# Finding the share of In replaced by Y that gives In2O3 (R-3c) the wanted mean nearest-neighbour distance

Using HSEsol in the unnamed code, we search for the share of In replaced by Y that gives In2O3 (R-3c) a mean nearest-neighbour distance of 2.123 Å, within 0.005 Å. The settings available for the runs were 0, 25, 50, 75 and 100 %, and no others.

Our first run is at 50 %, and it comes out at 2.134 Å.
This is too high, but a single point does not show the direction, so we make a second run at 100 %. The result is 2.218 Å.
The last step went the wrong way, so we go to the other side, to 0 %. It gives 2.109 Å.
The runs at 0 % and 50 % lie on either side of the target, so we go to 25 % between them, which gives 2.122 Å.
That is close enough to the target of 2.123 Å, and the search stops after four runs.